HfTi2MoC4 (P2/m): choosing the strain along [001] under uniaxial stress to obtain a given volume per atom

To find the strain along [001] under uniaxial stress that brings the volume per atom of HfTi2MoC4 (P2/m) to 10.822 Å³ within 0.010 Å³, a series of PET-OMat-S calculations was run in UPET. Calculations are, however, available only at 0, +1.2, +2.4 and +3.6 %, so the answer must be drawn from these settings alone.

A first calculation at 0 % produces 10.749 Å³. +2.4 % is the setting taken next. The reasoning is straightforward: the value is at present too low, and stretching a crystal usually gives it more volume. At +2.4 % the calculation gives 10.895 Å³. A straight line through the last two runs reaches the target at about +1.2 %. The nearest available setting is +1.2 %, which gives 10.821 Å³. As this is within the tolerance of the target, the search is complete, having required three runs in all.

The runs described above are listed in the table below, in the order in which they were carried out.

```
strain (%)  volume per atom (Å³)
0                         10.749
2.4                       10.895
1.2                       10.821
```